This search looks for the biaxial strain in the (100) plane that brings the volume per atom of NaTi2BiO6 (C2/m) to 15.376 Å³ within 0.040 Å³. All runs use PBE in VASP. At present, the calculations can be carried out at -2, -1, 0, +1 and +2 % only.

A first run at -1 % comes out at 15.579 Å³. At present the value is too high. Physics tells us that stretching a crystal usually gives it more volume, so -2 % comes next. Its result is 15.395 Å³. That is close enough to 15.376 Å³, and the search stops after two runs.